**Searching crystals that contain nitrogen for a target effective electron mass**

Using PBEsol in VASP, I calculate the effective electron mass of 13 crystals that contain nitrogen one at a time until one gives 0.35 mₑ within 0.04 mₑ. The minimum direct gap of each candidate is known from earlier calculations and is listed below.

| candidate | structure | minimum direct gap (eV) |
|---|---|---|
| YSc2AlN4 | Pm | 2.0 |
| MgZrAl4N6 | Cm | 3.5 |
| LaCN2Cl | P2_1/m | 3.6 |
| Sc3Al2GaN6 | Amm2 | 1.7 |
| RbN3 | R-3m | 4.4 |
| SiGePbN4 | Pm | 0.5 |
| Y2GaInN4 | R3m | 1.2 |
| Si2GeN4 | R3m | 2.6 |
| Sc3Al2InN6 | P31m | 2.4 |
| YSc3Ga3In2N9 | P31m | 2.0 |
| YSc3In2B3N9 | P31m | 2.1 |
| Si2GeSn3N8 | Imm2 | 0.9 |
| Sc2AlN3 | Cmc2_1 | 0.7 |

In earlier results for crystals that contain nitrogen, the effective electron mass mostly rises with the minimum direct gap, so a larger minimum direct gap points to a larger effective electron mass. I picked candidates on that basis.

I start with SiGePbN4, whose effective electron mass comes out at 0.21 mₑ. The result is too low. I move to a larger minimum direct gap and try Si2GeSn3N8 (0.9 eV), which gives 0.19 mₑ. The result for Si2GeSn3N8 moved away from the target, against the rule of thumb, so the minimum direct gap is not all that counts. I continue the search. To bring the value up, I pick Y2GaInN4, with a larger minimum direct gap (1.2 eV), and get 0.32 mₑ. So this crystal is the one I was looking for, found after three runs.